Which strain along [100] under uniaxial stress gives W5Mo (Cmmm) the wanted mean nearest-neighbour distance

Question: which strain along [100] under uniaxial stress brings the mean nearest-neighbour distance of W5Mo (Cmmm) to 2.7349 Å, within 0.0006 Å? Method: EAM in LAMMPS 22 Jul 2025. Only -3, -2, -1 and 0 % can be used as settings.

First run: 2.7390 Å at 0 %.

The last result was too high. The choice of the next setting follows from the fact that stretching a crystal usually moves its atoms apart. That setting is −2 %. It yields 2.7313 Å.

The next setting comes from a straight line through the last two runs, which gives about −1.1 %. The nearest available choice is −1 %. The run there gives 2.7350 Å.

The result meets the target within the tolerance. No further runs are needed.